A search over shear strain ε_xz for a target shortest interatomic distance in Lu (hcp)

We want to find the shear strain ε_xz at which Lu (hcp) has a shortest interatomic distance of 3.368 Å, to within 0.003 Å. The calculations are done with PBE in the unnamed code. The runs can only be carried out at the following settings: 0, +0.29, +0.57, +0.86, +1.43, +1.71 and +2 %.

We begin with 0 %, which yields 3.407 Å.

Because the opening run was made at an extreme setting and already gave a value that is too high, the search can only move in one direction. We continue with +0.57 %, which yields 3.391 Å.

Drawing a straight line through the last two results, we expect the target near +1.39 %. The closest setting we can use is +1.43 %. It gives 3.369 Å.

That is close enough to the target, and no further run is needed.